Target: minimum direct gap of WSeS (P-6m2) equal to 0.847 eV within 0.020 eV, varying biaxial strain in the (0001) plane. Method PBE+D3(BJ), code GPAW 26.7.0. The setting can only take the values -1, 0, +1 and +2 %.

The initial calculation at −1 % gives 1.130 eV. Too high at the extreme setting means the remaining settings are all on one side. The next run uses +1 % and returns 0.837 eV. The target was 0.847 eV, and this result is within the tolerance, which ends the search.